This search asks which of 12 crystals that contain scandium has a formation energy of −1.16 eV/atom, within 0.10 eV/atom. We calculate the formation energy with r2SCAN in the unnamed code, one candidate at a time. Each candidate already has a volume per atom from earlier calculations. The table collects these values.

| candidate | volume per atom (Å³) |
|---|---|
| ScAlAsN (P3m1) | 18.0 |
| Sc2TaBiO8 (I-4) | 11.4 |
| Sc2GeTe (I-42d) | 32.0 |
| Sc2ZnPbO6 (P-6m2) | 12.6 |
| LaSc7 (P-6m2) | 26.3 |
| Sc2GaN3 (Cmc2_1) | 12.6 |
| LaScO3 (R-3c) | 13.3 |
| ScGa3C3 (P-6m2) | 13.9 |
| ScHf3Al12 (P4mm) | 17.0 |
| Sc3Al2N5 (C2/m) | 10.2 |
| YSc2AlSi4O14 (C2) | 11.4 |
| Sc3InN4 (C2/c) | 11.7 |

Earlier results for crystals that contain scandium show that those with a larger volume per atom mostly have a higher formation energy. This guides the choice among the candidates.

LaSc7 comes first and gives a formation energy of 0.04 eV/atom. That is too high, so the next candidate has a smaller volume per atom: ScAlAsN, at 18.0 Å³. It gives −1.22 eV/atom. This crystal reaches the target of −1.16 eV/atom within the tolerance, and the search stops.